At which strain along [0001] under uniaxial stress does the mean nearest-neighbour distance of Si3C (R3m) reach 2.0272 Å, within 0.0006 Å? Calculations with PBE in VASP 6.6.1 can answer this. Runs were possible at a fixed set of settings only. These were -3, -2, -1 and 0 %.

The first run is at 0 %. It gives 2.0310 Å. The current value is too high. Here the physics helps, since stretching a crystal usually moves its atoms apart. The next setting is therefore −1 %. It gives 2.0271 Å.

The target is reached, and the search ends after two runs. An interpolation between the runs puts the exact value of 2.0272 Å at about −0.97 %.